Rh (fcc): pressure required for a target Drude plasma energy

For Rh (fcc), the pressure giving a Drude plasma energy of 10.082 eV within 0.010 eV is located with optB88-vdW calculations in VASP. Runs exist for 0, 2, 4, 6 and 8 GPa and for no other setting.

Starting at 0 GPa, the result is 9.914 eV. The first run, at the limit of the available settings, gave too low a value. Only the settings on one side are left, and 2 GPa is tried next: 9.984 eV.

From a straight line through the last two results, the target lies at about 4.8 GPa. We run at 4 GPa, the nearest setting available, and obtain 10.055 eV. The step was in the right direction but too short. Going further, to 6 GPa, gives 10.120 eV. Neither 4 GPa nor 6 GPa, which are neighbours among the available settings, gives a result within tolerance, although the target 10.082 eV lies between their results. Of the two, 4 GPa is closer, with 10.055 eV. A linear estimate places the target at about 4.8 GPa.